This search concerns NbCoPb (half-Heusler) and its minimum optical phonon frequency. The target is 155 cm⁻¹, with a tolerance of 2 cm⁻¹. The setting to vary is the biaxial strain in the (110) plane, and the runs use PET-OMAD-S in UPET. The only settings that can be computed are 0, +1.5, +3 and +4.5 %.

At +4.5 %, the first run gives 150 cm⁻¹.

The first run was made at a setting at one end of the range, and its value was too low, so only settings on one side remain. The next run therefore uses +3 %, which gives 159 cm⁻¹. Settings +3 % and +4.5 % sit next to each other in the range. Their results bracket the target of 155 cm⁻¹. Yet both are outside the tolerance. We report +3 % as the closest, with 159 cm⁻¹. A linear estimate between them gives about +3.7 %.